At which pressure does the lattice parameter c of Ti5Nb2C3N4 (R3m) reach 52.718 Å, within 0.050 Å? This section answers the question with SevenNet-0 calculations in SevenNet. Calculations are available only at 0, 4, 8 and 16 GPa.

The search starts at 0 GPa, where the result is 52.986 Å. It is known that pressure usually shortens the lattice parameters. Given a result that is too high, the search continued with 4 GPa, which gave 52.736 Å. This satisfies the tolerance around the target 52.718 Å, and the search concludes after two runs.